One by one, 12 crystals that contain tin are calculated with PBEsol in VASP 6.6.1, with the goal of finding a formation energy of -0.63 eV/atom within 0.10 eV/atom. Each candidate's mean nearest-neighbour distance is known from earlier calculations. These values are shown below.

```
candidate	structure	mean nearest-neighbour distance (Å)
GeSnSeS3	P1	2.28
Al3Sn	Cmmm	2.97
CsYSn2O6	I-42m	2.19
GeSnTeSe	Pmm2	2.82
BaSrZrSnO6	I-4	2.19
CaZr2SnO6	P4/mmm	2.22
Sn6BiAs3	R-3m	2.91
HfSnTe4	I-4	2.74
MgSnBi2O6	P4/mmm	2.11
Ca3SnO	Pm-3m	2.59
ZnSn4O5	R-3m	2.41
Hf2CoAuSn2	R3m	2.59
```

Earlier results for crystals that contain tin show that those with a larger mean nearest-neighbour distance mostly have a higher formation energy. This trend guides the choice among the candidates.

For ZnSn4O5, the first candidate, the calculated formation energy is -0.95 eV/atom.

That falls short of the target, which points to a larger mean nearest-neighbour distance. The next candidate is Hf2CoAuSn2 (2.59 Å), and it yields -0.59 eV/atom.

That crystal meets the target within the tolerance, so the search concludes here, having taken two runs.